At what strain along [100] under uniaxial stress does the transverse strain of Ta2W3 (Fmmm) come to 0.7 %, within 0.1 %? This is settled by calculations with UPET 0.3.1 using PET-OMat-S. Only the settings -2, -1, +1 and +2 % are accessible to the calculations, which restricts the comparison to these points.

The search begins at −1 %, where the result is 0.3 %.

The result so far was too low, and since a crystal that is stretched in one direction usually shrinks across it, the next run used −2 %, which gave 0.7 %. This value is within the tolerance of the target, so no further runs were needed, and the search was complete after two runs.